Finding the share of As replaced by P that gives AlGa4SbAs4 (Cm) the wanted Young's modulus

Question: at which share of As replaced by P does AlGa4SbAs4 (Cm) reach a Young's modulus of 84.49 GPa, to within 0.70 GPa? The answer comes from SevenNet-l3i5 calculations run in SevenNet 0.13.0. We only have calculations at 25, 50, 75 and 100 %, so those are the settings to choose from.

The first run, at 100 %, gives 91.74 GPa. An extreme setting was tried first. The value there is too high. Only one direction is left open. Setting 75 % is run next. It yields 87.80 GPa.

A linear estimate from the last two runs points to about 54 %. We use 50 %, the closest setting available, and get 84.08 GPa. That counts as a match for the target, and the search ends here after three runs.